# Data on Ge2Sn4Te3Se3 (P2/m): biaxial strain in the (001) plane and the resulting in-plane stress

The question is which biaxial strain in the (001) plane gives Ge2Sn4Te3Se3 (P2/m) an in-plane stress of 0.48 GPa, within 0.09 GPa. It is answered by calculations with LDA, carried out in CP2K 2026.2. Calculations are available only at the following settings: -1, -0.5, +0.5 and +1 %.

At −0.5 %, the first run yields −0.44 GPa.
The next run uses +0.5 % and gives 0.44 GPa. This choice follows from the value so far being too low, since more stretching needs more tensile stress.
That is close enough to 0.48 GPa, and no further runs are made. In total two runs were needed.